At which biaxial strain in the (001) plane does the density of ZrPtSi2 (Pmn2_1) come to 9.155 g/cm³, within 0.020 g/cm³? This was answered with MACE-MPA-0 calculations in MACE 0.3.16. Runs were possible only at -3, -1.5, 0, +1.5 and +3 %.

A first calculation at 0 % returned 9.046 g/cm³. The last value came out too low. As stretching a crystal usually lowers its density, the appropriate side was clear, and -1.5 % produced 9.146 g/cm³. The run at -1.5 % gave 9.146 g/cm³, which met the target of 9.155 g/cm³. In total, two runs were made.